Identifying a crystal of specified volume per atom among crystals of space group P4/mmm that contain oxygen

The task is to identify which of 15 crystals of space group P4/mmm that contain oxygen has a volume per atom of 9.328 Å³, within 0.100 Å³. The volume per atom is calculated with PBEsol in VASP, one candidate at a time. As a basis for the selection, the table lists the previously known mean atomic mass of each candidate.

| candidate | mean atomic mass (u) |
|---|---|
| Sr2CrCuO4 | 44 |
| BaSrTa2O6 | 68 |
| La2ScAlO6 | 45 |
| Ba4Zr2HfSnO12 | 61 |
| Ba2TaRuO6 | 65 |
| LaTiSeO2 | 60 |
| LiMg14MnO16 | 21 |
| Ti2NbPbO6 | 49 |
| BaNb2SnO6 | 54 |
| BaHf2PbO6 | 80 |
| Ca2HfGeO6 | 43 |
| KScTi2O6 | 28 |
| La2NiBiO6 | 64 |
| Ca2NbAlO6 | 30 |
| VPbNO2 | 61 |

The choice of candidates is guided by earlier results for crystals of space group P4/mmm that contain oxygen, in which a higher mean atomic mass mostly accompanies a larger volume per atom.

KScTi2O6 is calculated first. Its volume per atom is 11.260 Å³.

The value is above the target. A lower mean atomic mass is therefore sought, and LiMg14MnO16 (21 u) is calculated next, giving 9.285 Å³.

Accordingly, this is the crystal sought, and the search is concluded.